The share of Pt replaced by Au at which Pt (fcc) attains a given lattice parameter a

The task is to find the share of Pt replaced by Au that brings the lattice parameter a of Pt (fcc) to 3.991 Å, within 0.007 Å, with MACE-MPA-0 calculations in MACE. Runs could be performed at 0, 25, 50, 75 and 100 % and at no other settings.

The first run, at 25 %, gives 4.010 Å.

Since the value is too high and one run leaves the direction open, the next run is at 0 %, giving 3.977 Å.

The target of 3.991 Å lies between the results for the neighbouring settings 0 % and 25 %, yet neither comes within the tolerance. The closer is 0 %, with 3.977 Å, and a straight line between the two results reaches the target at about 11 %.